This search asks which biaxial strain in the (001) plane gives GaIn2As3 (I-4m2) an in-plane stress of -1.27 GPa, within 0.20 GPa. The calculations are done with PET-OMAD-S in UPET. Runs can be done at -3, -1.5, +1.5 and +3 %, but not at any setting in between or beyond.

The search begins at +3 %, with a result of 1.96 GPa. So far the value is too high. Since more stretching needs more tensile stress, the next setting to try is -1.5 %, which gives -1.23 GPa. That is close enough to the target of -1.27 GPa, so the search ends after two runs.